This entry records a search for the shear strain between [11-20] and [0001] at which Li2AlGaGe2 (R3m) attains a mean nearest-neighbour distance of 2.5806 Å to within 0.0009 Å, using PBE in VASP. For this question the available runs cover 0, +1.8, +3.6 and +5.4 % only.

The first run, at 0 %, gives 2.5994 Å. Too high at the extreme setting, so the next run moves inward. At +1.8 % the result is 2.5932 Å. A linear estimate from the last two results puts the target near +5.5 %, so the next run is at +5.4 %, the closest setting available, and gives 2.5807 Å. This result lies within the tolerance, and the search ends.